**Search over the isotropic strain for a target shortest interatomic distance of PbO (P4/nmm)**

For PbO (P4/nmm), the isotropic strain was varied to bring the shortest interatomic distance to 2.330 Å, within 0.002 Å. Each run was a PBEsol calculation in the unnamed code. For this question, the available settings were 0, +0.6, +1.2, +1.8, +2.4 and +3 %, and each run used one of these values.

The search began at 0 %, with a result of 2.309 Å. At this point the value was too low. From physics, stretching the lattice lengthens the bonds. Following this, +1.8 % was run next and gave 2.329 Å. As this was close enough to 2.330 Å, the search was finished.